Our goal: tune the biaxial strain in the (100) plane until the strain normal to the plane of SiGe3 (C2/m) comes to 0.35 %, to within 0.07 %. Each run is a PBEsol calculation done in GPAW 26.7.0. The list of possible settings is short: -1.6, -0.8, +0.8 and +1.6 %. Nothing outside that list can be run.

First we try -1.6 %. The result is 0.68 %. The value so far is too high. We know that a crystal that is stretched in a plane usually gets thinner across it, so the next setting should be on the side this points to. That is -0.8 %, and it gives 0.33 %. That falls within the tolerance, so we are done.